This search fixes the pressure for which Sn2TeS (P4/mmm) reaches a lattice parameter a of 4.380 Å, give or take 0.003 Å. Calculations: RPBE, VASP 6.6.1. The setup allows runs at 0, 0.5, 1 and 2 GPa and at no other settings.

At 1 GPa the calculation returns 4.364 Å. We know that pressure usually shortens the lattice parameters. With the value too low, the next setting is 0.5 GPa, and it returns 4.381 Å.

The result falls within the tolerance, and the search ends. For exactly 4.380 Å, interpolation between runs suggests about 0.529 GPa.